This search looks for the biaxial strain in the (100) plane at which the volume per atom of PbTiO3 (P4mm) comes to 12.674 Å³, within 0.020 Å³, using WC in SIESTA 5.4.2. We can run calculations only at -1.5, -0.75, 0, +0.75 and +1.5 %.

A first run at -1.5 % returns 12.201 Å³. The current result is too low, and stretching a crystal usually gives it more volume. The next run therefore uses 0 % and yields 12.422 Å³. A linear estimate from the last two runs puts the target near +1.71 %. We run at +1.5 %, the closest available setting, and obtain 12.677 Å³. This value falls within the tolerance, and the search concludes.